The question addressed here is which biaxial strain in its plane gives WS2 (single layer) a minimum direct gap of 2.10 eV, with a tolerance of 0.03 eV. The answer is obtained from GFN1-xTB calculations in tblite. Runs can be carried out at -0.75, 0, +0.75 and +1.5 % only.

An initial calculation at 0 % yields 2.16 eV. The result lies above the target. To establish which way the value moves, a further run is made at -0.75 %. It yields 2.29 eV. Reversing the direction of the search, the next run is made at +0.75 %. It gives 2.03 eV. The target of 2.10 eV lies between the results for 0 % and +0.75 %, which are neighbouring settings, but neither result is within the tolerance. The closer of the two is 0 %, with 2.16 eV. Linear interpolation between the two results places the target at about +0.35 %.

The following table records every run described above, in the order of execution.

```
strain (%)  minimum direct gap (eV)
0                              2.16
-0.75                          2.29
0.75                           2.03
```